# Searching point defects in crystals that contain magnesium for a chosen substitution energy

Our goal is a substitution energy of 7.46 eV, within 0.40 eV, among 15 point defects in crystals that contain magnesium. We compute the substitution energy of one candidate after another with PBEsol in VASP. We already know the change in volume per atom of each candidate from previous calculations. The values are as follows.

```
candidate	crystal structure	defect	change in volume (%)
Mg2Cd3Ag3	P-6m2	In-doped, cell of 24 atoms	0.72
MgFe2O4	I4_1/amd	Zn-doped, cell of 28 atoms	-0.24
MgO	rock salt	Sb-doped, cell of 32 atoms	6.65
LiMgVO4	Cmcm	Cd-doped, cell of 28 atoms	3.66
MgZnGeSnO6	R3	Ag-doped, cell of 40 atoms	2.10
Mg2SiSnN4	C2	Al-doped, cell of 32 atoms	1.37
MgTaZnRe	F-43m	V-doped, cell of 32 atoms	0.44
LaMg2TaO6	R-3	Sr-doped, cell of 40 atoms	0.29
Mg2TiO4	Imma	P-doped, cell of 28 atoms	4.98
MgCu4Sn	F-43m	Sb-doped, cell of 24 atoms	0.40
CaMgNi4	F-43m	Cd-doped, cell of 24 atoms	0.24
MgHgS2	R3m	Al-doped, +1.5% biaxial strain in the (0001) plane, cell of 28 atoms	-0.80
MgMnO2	C2/m	Cr-doped, cell of 32 atoms	-0.54
MgZrSb2	R-3m	S-doped, cell of 28 atoms	-2.27
Mg3Al2O6	R3m	Ga-doped, cell of 44 atoms	0.88
```

The choice follows a trend seen in earlier results for point defects in crystals that contain magnesium. Those with a larger change in volume per atom mostly have a higher substitution energy. The first candidate is Zn-doped MgFe2O4. It gives 2.44 eV. The value is too low. Next comes Cd-doped LiMgVO4, whose change in volume per atom of 3.66 % is larger, and it gives 3.82 eV. The result falls short, so we pick Sb-doped MgO, whose change in volume per atom is larger at 6.65 %. We obtain 8.47 eV. The last two results, on a straight line, place the target at a change in volume per atom near 6.00 %. P-doped Mg2TiO4 lies closest with 4.98 % and gives 7.62 eV. The result lies within the tolerance of the target, which makes this the crystal we seek.